Identifying a crystal with a prescribed minimum direct gap among crystals that contain platinum

We searched among 12 crystals that contain platinum for one with a minimum direct gap of 1.29 eV, within 0.06 eV, calculating the minimum direct gap with PBE in GPAW 26.7.0 for one candidate at a time. The crystal structures used in these calculations had been relaxed beforehand with PBEsol.

The table below gives the known mean atomic mass for every candidate.

| candidate | mean atomic mass (u) |
|---|---|
| Sr2PtTeO6 (C2/m) | 59 |
| PtSnS (P2_13) | 115 |
| PtSnS4 (Imma) | 74 |
| AlAgPt3O8 (R3m) | 65 |
| Zr2NiPtSn2 (R3m) | 112 |
| Cs2PtC2 (P-3m1) | 97 |
| Hf2NiPtSn2 (R3m) | 141 |
| PtP2 (Pa-3) | 86 |
| Cs4NiPtH4 (P4/mmm) | 79 |
| Mg2Pt3O8 (R-3m) | 59 |
| K2PtF6 (P-3m1) | 43 |
| Pt4Te3SeS4 (R3m) | 114 |

Earlier results for crystals that contain platinum show that those with a higher mean atomic mass mostly have a smaller minimum direct gap, and this trend guided the choice among the candidates. We began with PtSnS, for which the calculation yields 0.97 eV. The value falls short of the target, and we therefore selected Cs2PtC2, whose mean atomic mass of 97 u is lower. Its calculation gives 1.27 eV. Cs2PtC2 meets the target with 1.27 eV, after two runs in total.